## Which pressure yields the wanted mean nearest-neighbour distance in MoB2 (P6/mmm)

The goal is the pressure at which MoB2 (P6/mmm) has a mean nearest-neighbour distance of 1.944 Å, to within 0.001 Å. Each run uses PBEsol in the unnamed plane-wave code. Calculations can be done for 0, 4, 8, 12 and 16 GPa and for no other setting.

The first setting tried is 0 GPa. It yields 1.959 Å.

The value so far is too high. Since pressure usually brings the atoms closer together, the next setting is 4 GPa. It gives 1.952 Å.

A straight line through the last two runs reaches the target near 8.6 GPa. The nearest available setting is 8 GPa, which gives 1.944 Å.

Close enough to the target of 1.944 Å. The search ends after three runs.